### SrGaSiH (P3m1): reaching a target band gap by varying the biaxial strain in the (0001) plane

The aim is a band gap of 0.493 eV for SrGaSiH (P3m1), within 0.009 eV, by changing the biaxial strain in the (0001) plane. Each setting was calculated with r2SCAN, using VASP. The structures were not relaxed with the same method. That step had been done with PBEsol beforehand. One thing to be aware of is that the setting cannot be varied freely. Runs are possible at 0, +1.2, +2.4 and +3.6 % and at no other values.

At 0 %, the starting point, the result is 0.572 eV. Starting at an extreme setting has a useful consequence here: the value was too high, so every remaining candidate lies on the same side. The next run used +2.4 % and returned 0.426 eV. The last two points, joined by a straight line, hit the target at about +1.3 %. The nearest setting to that is +1.2 %, which comes out at 0.488 eV. This is close enough to the target of 0.493 eV, and the search ends after three runs.